One candidate at a time, PBE calculations in the unnamed code give the ionisation energy of 12 films that contain oxygen, with the aim of reaching 8.68 eV within 0.10 eV.

The table below collects the band gap of the candidates, as found in earlier calculations.

| candidate | crystal structure | film | band gap (eV) |
|---|---|---|---|
| GeSnO4(001) | P2_1/c | 7.7 Å | 1.23 |
| TaVO5(100) | Pmn2_1 | 7.5 Å | 2.01 |
| GaInO3(0001) | R-3 | 14.3 Å | 1.58 |
| Y2ScAlO6(11-20) | P-6m2 | 7.1 Å | 3.21 |
| YTaO4(010) | P2/c | 11.1 Å | 4.18 |
| In2MoO6(001) | P4_2/mnm | 19.3 Å | 1.07 |
| ScInO3(11-20) | R3c | 5.5 Å | 1.94 |
| MgZn3Cd2O6(100) | C2 | 15.2 Å | 0.86 |
| NaLaO2(110) | I4_1/amd | 8.5 Å | 1.69 |
| SiO2(100) | – | 8 Å, O at the surface | 4.59 |
| HfSnO4(010) | Cmmm | 10.4 Å | 1.24 |
| MgCdO2(10-10) | R-3m | 5.4 Å | 0.49 |

For films that contain oxygen, earlier results indicate that the band gap and the ionisation energy tend to rise together: a larger band gap mostly means a higher ionisation energy. The choice of candidates follows this.

The first result is that of MgCdO2(10-10): 4.33 eV. This is below the target, and SiO2(100) is chosen next for its larger band gap of 4.59 eV. It yields 8.61 eV. The search ends here, as this crystal is the one that was looked for.